Minimum optical phonon frequency of ZnCdSeS (P3m1) as a function of pressure

The aim is to find the pressure at which the minimum optical phonon frequency of ZnCdSeS (P3m1) reaches 34.1 cm⁻¹, within 0.4 cm⁻¹. Calculations with PBE in VASP 6.6.1 are used to answer this. Runs can be carried out at 0, 1, 2 and 4 GPa, and at no other settings.

The first run, at 0 GPa, gives 35.3 cm⁻¹.

Because the opening run at the extreme end of the range already produced a value above the target, the search could move in one direction only. At 1 GPa the result was 34.3 cm⁻¹. Since the target of 34.1 cm⁻¹ is met within the tolerance, the search stops here.